**Identifying a crystal with a prescribed volume per atom among crystals of space group P-6m2**

Among 11 crystals of space group P-6m2, one with a volume per atom of 12.37 Å³ within 0.50 Å³ is sought. Candidates are calculated one after the other with PBE using VASP. For all candidates, the mean atomic mass is known in advance and is given below.

| candidate | mean atomic mass (u) |
|---|---|
| Lu2Sc3N | 83.14 |
| Al2BC3 | 16.80 |
| InSe | 96.90 |
| TiPdSe4 | 78.36 |
| SbTe2O | 98.24 |
| Zr7Ge | 88.90 |
| AlNi2 | 48.12 |
| SiBN | 17.63 |
| Cd2SO | 68.22 |
| Zr2W | 122.10 |
| Sn3H | 89.28 |

In selecting candidates, use is made of the observation, based on earlier results for crystals of space group P-6m2, that a higher mean atomic mass is mostly associated with a larger volume per atom. The search begins with SbTe2O, for which the calculation gives 24.15 Å³. The result is above the target, which points to a crystal with a lower mean atomic mass. For AlNi2, with a mean atomic mass of 48.12 u, the value obtained is 12.42 Å³. With this result, the crystal sought has been found, the target of 12.37 Å³ having been met after two runs.